This search looks for a crystal with a band gap of 2.028 eV, within 0.200 eV, among 10 crystals of four elements. Each candidate is calculated separately with PBEsol+D3(BJ) as implemented in SIESTA.

The mean nearest-neighbour distance of each candidate is known from earlier calculations and is listed below.

| candidate | mean nearest-neighbour distance (Å) |
|---|---|
| Ba2Na2H3F3 (P-4m2) | 2.22 |
| Zn4CdSe3S2 (I-4m2) | 2.40 |
| Ba2AgSbO6 (I4/m) | 2.15 |
| ZnCdAsI (P3m1) | 2.57 |
| SrCa2P2O8 (R-3m) | 1.74 |
| SrAgSF (P4/nmm) | 2.54 |
| AlIn4Sb2P3 (Cm) | 2.52 |
| InH3NF3 (Aem2) | 1.53 |
| AlGa2InO6 (Cm) | 1.86 |
| Na2La2NCl5 (I4/mmm) | 2.72 |

The selection relies on a trend seen in earlier results for crystals of four elements: a larger mean nearest-neighbour distance mostly accompanies a smaller band gap.

The search begins with InH3NF3, which gives 4.204 eV. This is above the target, so a crystal with a larger mean nearest-neighbour distance is taken next: AlGa2InO6, with a mean nearest-neighbour distance of 1.86 Å. It gives 2.166 eV. With this result the target of 2.028 eV is met within the tolerance, and the search among the crystals ends here.